Finding the share of Th replaced by Y that gives Th (fcc) a chosen density

We asked at which share of Th replaced by Y the density of Th (fcc) reaches 9.8 g/cm³, to within 0.4 g/cm³, and answered this with r2SCAN calculations in VASP 6.6.1. Only the settings 0, 25, 50, 75 and 100 % are accessible in these calculations.

At 100 %, the first calculation yields 4.5 g/cm³.

Because the first run was made at an extreme setting and its value came out too low, the search can move in one direction only. With 75 %, the result is 6.3 g/cm³.

A straight line through the last two runs reaches the target at about 26 %. The nearest available setting is 25 %, which gives 10.1 g/cm³.

That result lies within the tolerance, so the search stops after three runs.

For reference, every run discussed so far is collected in the following table in the order it was made.

\begin{tabular}{lr}
\hline
share replaced (\%) & density (g/cm³) \\
\hline
100 & 4.5 \\
75 & 6.3 \\
25 & 10.1 \\
\hline
\end{tabular}